Which biaxial strain in the (001) plane gives CoF2 (rutile) the wanted density

The aim is to find the biaxial strain in the (001) plane at which the density of CoF2 (rutile) comes to 4.66 g/cm³, within 0.01 g/cm³, using PBEsol calculations in the unnamed code. Calculations can be carried out only at the following settings: -1.6, -0.8, 0, +0.8 and +1.6 %.

At 0 %, the first run gives 4.74 g/cm³.

Physically, stretching a crystal usually lowers its density. The value so far being too high, the next run uses +1.6 % and produces 4.66 g/cm³. Here the result falls within the tolerance, which concludes the search.